Using PET-OMAD-S in UPET, candidates from 12 crystals that contain gallium are calculated one after the other until one has a bulk modulus within 1.0 GPa of 67.9 GPa.

Previous calculations give these volumes per atom for the candidates.

| candidate | volume per atom (Å³) |
|---|---|
| AlGa2Sb3 (P3m1) | 28.7 |
| AlGa2In3P6 (C222) | 22.7 |
| Ga3B2Sb2P3 (R3m) | 19.2 |
| Ga3In2AuAs6 (P3m1) | 24.7 |
| GaBSb2 (P3m1) | 22.7 |
| Al2Ga2InAs5 (R3m) | 23.9 |
| SrGa2 (P6/mmm) | 25.0 |
| Ga3As2P (I-4m2) | 21.8 |
| GaAs (Pa-3) | 20.9 |
| GaAgTeSe (P3m1) | 22.1 |
| Sc2GaC2 (I4/mmm) | 13.4 |
| Al2GaInSb4 (Pmm2) | 30.2 |

Previous data on crystals that contain gallium link a larger volume per atom to a lower bulk modulus in most cases, and that steers which candidate comes next.

1. First candidate: Sc2GaC2, with a bulk modulus of 131.4 GPa.
2. With the value too high, SrGa2 comes next for its larger volume per atom of 25.0 Å³, and it gives 39.7 GPa.
3. A linear estimate from the last two results places the target near a volume per atom of 21.4 Å³. The closest remaining candidate is Ga3As2P (21.8 Å³), which gives 68.4 GPa.

This is the crystal we were looking for, so the search stops here.